Task: find the biaxial strain in the (001) plane at which MgGeO3 (C2/m) has a strain normal to the plane of -2.878 % ± 0.300 %, using SevenNet-l3i5 in SevenNet 0.13.0. Only -3, -1.5, +1.5 and +3 % are available as settings for the runs.

The first run, at +1.5 %, gives -1.506 %.

The current result is too high. Because a crystal that is stretched in a plane usually gets thinner across it, the step goes to +3 %. It gives -2.928 %.

Done: +3 % gives -2.928 %, within the tolerance.

Between the runs, interpolation gives about +2.95 % for a value of exactly -2.878 %.